## Screening of crystals that contain lead for a given minimum direct gap

We looked for a minimum direct gap of 1.704 eV, within 0.070 eV, among 11 crystals that contain lead. One candidate at a time was calculated with TASK in GPAW. The geometries come from an earlier relaxation with HSE06. The mean atomic mass of each candidate is already known and is listed below.

```
candidate	structure	mean atomic mass (u)
ZnCdPbSe3	P3m1	104
ZrSnPb2O6	Pmm2	72
ZnSnPbSe3	P3m1	105
Cu2GePbSe2S2	C2	79
SnPb5Se6	C2/m	136
MgZnPbSe3	P3m1	89
Sr3PbO4	Pm-3m	67
Au2SiPbS4	I222	95
SnPb5S6	C2/m	112
ZnBePbSe3	P3m1	86
SnPb5Te6	C2/m	160
```

The search is guided by a trend seen in earlier results for crystals that contain lead. In these, a higher mean atomic mass is mostly accompanied by a smaller minimum direct gap.

We started with ZnCdPbSe3, which gave 2.502 eV. The last result exceeded the target. We therefore moved to a higher mean atomic mass and calculated SnPb5Se6 (136 u), obtaining 0.988 eV. A linear estimate based on the last two results points to a mean atomic mass of about 121 u. The next candidate was therefore SnPb5S6, at 112 u, which gave 1.055 eV. The value was too low. The next candidate, ZnSnPbSe3, has a lower mean atomic mass of 105 u, and it gave 2.131 eV. The search ended without a match. Given the results so far and the rule that guided the search, the wanted crystal should have a mean atomic mass between 105 u and 112 u. None of the untried candidates falls within this interval. The closest result was that of ZnSnPbSe3, at 2.131 eV.